Screening crystals of space group Fm-3m for a target band gap

Which of 12 crystals of space group Fm-3m has a band gap of 6.6 eV, within 0.3 eV? The band gap is calculated with AM05 in VASP, one candidate at a time. The calculations used structures previously relaxed with r2SCAN.

The table below gives the known mean atomic mass of each candidate.

| candidate | mean atomic mass (u) |
|---|---|
| K2TaCl6 | 52.43 |
| La2AlFeSe6 | 83.45 |
| Cs2AgSbBr6 | 97.49 |
| Rb2KInF6 | 43.88 |
| SrTi2PbO6 | 48.65 |
| LiScAg2Cl6 | 48.03 |
| La2MnAlSe6 | 83.36 |
| K2AgSbBr6 | 78.72 |
| LuYF6 | 47.23 |
| Rb2KScF6 | 36.90 |
| MgPb2TeO6 | 66.23 |
| La2ScAlSe6 | 82.36 |

Earlier results for crystals of space group Fm-3m show that a higher mean atomic mass mostly comes with a smaller band gap. This trend guides the choice of candidates.

1. The first candidate is La2ScAlSe6, with a calculated band gap of 0.8 eV.
2. Since the value falls short of the target, a crystal with a lower mean atomic mass is chosen next. This is Rb2KInF6, at 43.88 u, which gives 5.5 eV.
3. Too low. Moving to a lower mean atomic mass, the next candidate is Rb2KScF6 (36.90 u), with a result of 6.7 eV.

The search ends here, since this crystal meets the target within the tolerance.